This section searches 9 crystals that contain carbon for a Young's modulus of 309 GPa within 10 GPa, calculating one candidate after another with PET-OMat-S in UPET.

The formation energy of each candidate is known from earlier calculations and is listed below.

| candidate | structure | formation energy (eV/atom) |
|---|---|---|
| Al2CS | P3m1 | -0.470 |
| Ge3C | P-4m2 | 0.511 |
| Ti3Ta3Al2C4 | P-3m1 | -0.744 |
| HfTa3C4 | Pm-3m | -0.748 |
| Ta4VC5 | R-3m | -0.591 |
| VTlC2 | R3m | 0.980 |
| Zr4Al2CN | P312 | -0.932 |
| HfTa3C4 | Pmmm | -0.753 |
| TiNb4CN4 | R3m | -1.019 |

For crystals that contain carbon, earlier results indicate that the Young's modulus is mostly lower where the formation energy is higher. The search uses this as a guide.

1. The first candidate is Zr4Al2CN, with a Young's modulus of 207 GPa.
2. Too low. Next: TiNb4CN4, with a lower formation energy (-1.019 eV/atom). Result: 305 GPa.

This is the crystal sought. The search is complete after two runs.